This section asks one question. What biaxial strain in the (001) plane gives TiTaN2 (P4/mmm) a density of 10.10 g/cm³, within 0.02 g/cm³? Runs with r2SCAN in VASP settle it. Only the settings 0, +0.8, +1.6 and +2.4 % are available for runs.

At +1.6 %, the first run yields 10.23 g/cm³.

The current result is too high. Because stretching a crystal usually lowers its density, the search turned to +2.4 %, which gave 10.10 g/cm³. This is within the tolerance, and the search ends.